At what thickness of a film with (010) faces does WSiGe (Pmmn) reach a surface energy of 1.900 J/m², to within 0.005 J/m²? Calculations with PBE in the unnamed plane-wave code can settle this. For this one, runs can be done at 4, 8.1, 12.1 and 16.1 Å and nowhere in between.

I started at 12.1 Å, which gives 1.880 J/m². Too low, but a single run doesn't show the trend. A second run at 4 Å gives 1.798 J/m². The change went the wrong way, so the next setting is 16.1 Å, on the other side, giving 1.900 J/m². The result is within the tolerance around the target, which ends the search after three runs.